Selecting from crystals that contain strontium by effective hole mass

This search goes through 15 crystals that contain strontium to find an effective hole mass of 0.656 mₑ, within 0.070 mₑ. One candidate is calculated at a time, using PBE in GPAW 26.7.0.

The table below gives the minimum direct gap of every candidate, taken from earlier calculations.

| candidate | minimum direct gap (eV) |
|---|---|
| SrWO4 (I4_1/a) | 4.44 |
| Sr4P2O (I4/mmm) | 1.32 |
| SrTi2PbO6 (I4mm) | 2.13 |
| Sr3CdPtO6 (R-3c) | 2.17 |
| Sr2HfSnO6 (P4/m) | 3.78 |
| Sr2TaInN4 (C2/m) | 1.10 |
| Rb2SrSnBr6 (P2_1/c) | 1.73 |
| Sr2ZrSnO6 (P4/m) | 3.63 |
| Sr2ScNbO6 (P4/mmm) | 0.96 |
| SrZrO3 (I4/mcm) | 3.71 |
| Sr3ZnPtO6 (R-3c) | 2.57 |
| SrTiO3 (cubic perovskite) | 2.21 |
| BaSrHf2O6 (Fm-3m) | 3.63 |
| Rb2Sr2I3Cl3 (Pmmm) | 3.72 |
| BaSrTi2O6 (Pmm2) | 2.30 |

The search relies on a trend seen in earlier results for crystals that contain strontium. Those with a larger minimum direct gap mostly have a larger effective hole mass.

The search starts with Rb2Sr2I3Cl3, which gives 2.105 mₑ. The result is above the target. A crystal with a smaller minimum direct gap is next, Sr4P2O at 1.32 eV, and it gives 0.621 mₑ. This is the crystal the search was aiming for.